### Target band gap of B4AsP3 (I-42m) and the corresponding strain along [001] under uniaxial stress

At what strain along [001] under uniaxial stress does B4AsP3 (I-42m) have a band gap of 0.934 eV, within 0.030 eV? This is determined by calculation, using PBEsol in VASP 6.6.1. Runs are limited to -3, -2, -1 and 0 %, and no intermediate settings are available.

At 0 % the result is 1.077 eV.

Because the first setting was at the edge of the range and its value was too high, the remaining settings all lie in one direction. -2 % follows and returns 0.747 eV.

On a linear estimate the target lies at roughly -0.9 %, so the next run was at -1 %. It gives 0.929 eV.

The result is within tolerance of the target of 0.934 eV, and the search closes here.